### Screening crystals that contain selenium for a target minimum direct gap

This section follows a search through 11 crystals that contain selenium for a minimum direct gap of 1.9 eV, with a tolerance of 0.1 eV, where each candidate was calculated in turn with r2SCAN in VASP 6.6.1. The following table gathers the formation energy of the candidates, taken from earlier calculations.

| candidate | structure | formation energy (eV/atom) |
|---|---|---|
| Mg5HgSe2S4 | P3m1 | −1.3522 |
| Cu2HgSiSe4 | I-42m | −0.3551 |
| K6NbSbSe8 | R3 | −1.1796 |
| SnPb7Se4S4 | Cmmm | −0.6490 |
| Mg5SeS4 | I-4m2 | −1.6128 |
| NaLiY2Se4 | Cm | −1.9617 |
| Mg3ZnSe2S2 | P3m1 | −1.3661 |
| Zn4Te2SeS | Cm | −0.6867 |
| Sn4Se3S5 | R3m | −0.4626 |
| MgCuAgSiSe4 | I-4 | −0.6192 |
| Zn2TeSe | R3m | −0.6767 |

Since earlier results for crystals that contain selenium mostly pair a higher formation energy with a smaller minimum direct gap, candidates were chosen with this in mind. The search begins with Zn4Te2SeS, which gives a minimum direct gap of 1.4 eV. Since the result lies below the target, the next candidate has a lower formation energy. It is K6NbSbSe8, at −1.1796 eV/atom, and it gives 1.9 eV. The value is close enough to 1.9 eV to identify this crystal as the one sought, after two runs.